Which of 14 crystals that contain silver has a Fermi velocity of 6.5 ×10⁵ m/s, within 0.3 ×10⁵ m/s? The Fermi velocity is calculated with LDA in GPAW, one candidate at a time. Structural relaxation preceded the calculations and was done with PBEsol. For all candidates the mean atomic mass is known in advance:

<table>
<tr><th>candidate</th><th>mean atomic mass (u)</th></tr>
<tr><td>CuAg2Sn (Heusler)</td><td>99.50</td></tr>
<tr><td>Li2AgPb (F-43m)</td><td>82.24</td></tr>
<tr><td>Ca2CoAg (P4/mmm)</td><td>61.74</td></tr>
<tr><td>Al2CuAg (P3m1)</td><td>56.34</td></tr>
<tr><td>CdAgO2 (R-3m)</td><td>63.07</td></tr>
<tr><td>AgMo (WC type)</td><td>101.91</td></tr>
<tr><td>LiIn2Ag (F-43m)</td><td>86.11</td></tr>
<tr><td>Ti2AgPd (Pmm2)</td><td>77.51</td></tr>
<tr><td>MnAg2Sn (Heusler)</td><td>97.35</td></tr>
<tr><td>NiAgPCl (R3m)</td><td>58.25</td></tr>
<tr><td>GaAgO2 (R3m)</td><td>52.40</td></tr>
<tr><td>CoAg (Cmmm)</td><td>83.40</td></tr>
<tr><td>CrAgTeSe (R3m)</td><td>91.61</td></tr>
<tr><td>Cu2AgPt (I-4m2)</td><td>107.51</td></tr>
</table>

For crystals that contain silver, earlier results indicate that a higher mean atomic mass mostly goes with a higher Fermi velocity. The search uses this relation.

For Cu2AgPt, chosen first, the result is 7.9 ×10⁵ m/s.

The value is too high. Moving to a lower mean atomic mass, we calculate CuAg2Sn, whose mean atomic mass is 99.50 u, and obtain 12.2 ×10⁵ m/s.

The rule of thumb fails for CuAg2Sn, whose result moved away from the target. The mean atomic mass is a guide, not a complete description, and further candidates are needed. Since the value exceeds the target, we turn to a crystal with a lower mean atomic mass, CdAgO2 (63.07 u). Its result is 3.7 ×10⁵ m/s.

A straight line through the last two results puts the target at a mean atomic mass of about 75.07 u. Of the remaining candidates, Ti2AgPd comes nearest (77.51 u) and gives 2.5 ×10⁵ m/s.

With Ti2AgPd, the value went in the wrong direction. The mean atomic mass evidently does not decide the result on its own, and the search goes on. A candidate with a higher mean atomic mass should bring the value up. The next one is MnAg2Sn, whose mean atomic mass is 97.35 u, and it gives 6.5 ×10⁵ m/s.

After five runs, MnAg2Sn is found to meet the target with 6.5 ×10⁵ m/s.